We determine the pressure at which the bulk modulus of ZnS (zinc blende) reaches 90.84 GPa to within 2.00 GPa, using PBEsol calculations in Quantum ESPRESSO. No settings other than 0, 2.5, 5, 7.5 and 10 GPa were included in the calculations.

A first run is performed at 0 GPa and gives 80.00 GPa. Because the first run, performed at the limiting setting, fell short of the target, the search is confined to one side, and 5 GPa is evaluated next, yielding 101.51 GPa.

From a linear estimate through the last two points, the target should lie at roughly 2.5 GPa. At 2.5 GPa, the closest available setting, we obtain 91.00 GPa. The target is reproduced within the tolerance, and the search terminates at this point.